Which strain along [111] under uniaxial stress gives Ge (diamond) a mean nearest-neighbour distance of 2.4619 Å, to within 0.0005 Å? Calculations with r2SCAN in the unnamed code are used to find out. Consider only 0, +1, +2 and +3 %, since runs at any other setting are not possible here.

The run at 0 % returns 2.4567 Å. The current result is too low. It is known that stretching a crystal usually moves its atoms apart. The search therefore moves to +2 %, which gives 2.4621 Å. This lies within the tolerance, and the search ends.